The goal is a transverse speed of sound of 5.521 km/s, within 0.100 km/s, among 12 crystals of space group P4/mmm. We calculate candidates one by one with PBEsol in the unnamed plane-wave code. Earlier calculations give the mean nearest-neighbour distance for every candidate, as the following table shows.

```
candidate  mean nearest-neighbour distance (Å)
Al4CuIr5                                2.5525
TiTaB2                                  2.2613
Ta3W                                    2.8082
NiCu2Pt                                 2.5655
CdPbSe2                                 2.9354
TiRuPb2O6                               2.1070
ZrTaAl2                                 2.8712
AlCo2W                                  2.4748
TiNbPC                                  2.3285
Ti2InW                                  2.7576
Co2RuMo                                 2.5636
Sc3GaN4                                 2.1673
```

Among crystals of space group P4/mmm, a larger mean nearest-neighbour distance mostly goes with a lower transverse speed of sound, according to earlier results. This guides which candidate we try.

We begin with Co2RuMo and obtain a transverse speed of sound of 3.943 km/s. We need a higher result, so we take Sc3GaN4, with a smaller mean nearest-neighbour distance of 2.1673 Å. The calculation gives 5.493 km/s. This crystal meets the target of 5.521 km/s, so the search ends after two runs.